Selection from crystals that contain cobalt by density of states near the Fermi level

Among 12 crystals that contain cobalt, one with a density of states near the Fermi level of 0.793 states/eV per atom, within 0.030 states/eV per atom, was sought. Each candidate was calculated in turn with PBE in VASP. Before these calculations, the structures had been relaxed with PBEsol. Known values of the mean atomic mass for the candidates were as follows:

```json
[
  {"candidate": "Co5CuSn2 (Pmm2)", "mean atomic mass (u)": 74.5},
  {"candidate": "Co3PtSiS2 (R-3m)", "mean atomic mass (u)": 66.3},
  {"candidate": "CoNiCu (I4mm)", "mean atomic mass (u)": 60.4},
  {"candidate": "MnCoNiPd (Pmm2)", "mean atomic mass (u)": 69.7},
  {"candidate": "MnCoB4 (Pmm2)", "mean atomic mass (u)": 26.2},
  {"candidate": "Ba2Co2S2OF2 (I4/mmm)", "mean atomic mass (u)": 56.7},
  {"candidate": "Co5CuAg2 (P3m1)", "mean atomic mass (u)": 71.7},
  {"candidate": "FeCoB2 (I-4m2)", "mean atomic mass (u)": 34.1},
  {"candidate": "InCo3NiCu3 (P-6m2)", "mean atomic mass (u)": 67.6},
  {"candidate": "Co2RuSi6 (P-3m1)", "mean atomic mass (u)": 43.0},
  {"candidate": "CoRuSi2 (P2_1)", "mean atomic mass (u)": 54.0},
  {"candidate": "CoAuSiGe (Pmn2_1)", "mean atomic mass (u)": 89.2}
]
```

The choice was guided by earlier results for crystals that contain cobalt, in which a higher mean atomic mass mostly went with a higher density of states near the Fermi level. The first candidate was Ba2Co2S2OF2, with a density of states near the Fermi level of 0.457 states/eV per atom. The value was below the target. A higher mean atomic mass was needed, and Co5CuAg2, at 71.7 u, gave 0.798 states/eV per atom. This one fell within the tolerance and was taken as the result of the search for 0.793 states/eV per atom.